# A search over the share of Pd replaced by Au for a target lattice parameter b of CaPd2Si2 (Fmmm)

The target is a lattice parameter b of 6.08 Å for CaPd2Si2 (Fmmm), with a tolerance of 0.01 Å. The setting to be varied is the share of Pd replaced by Au. All runs use PBEsol in VASP 6.6.1. The choice of setting is limited. A run can be made at 0, 25, 50, 75 and 100 % only.

The search starts at 75 %, which gives 6.04 Å. So far the value is too low. To learn which way to go, we calculate at 25 % as well. This gives 5.95 Å. A straight line through the last two runs reaches the target at about 97 %. The nearest available setting is 100 %. It gives 6.08 Å. The result is close enough to 6.08 Å. The search is complete after three runs.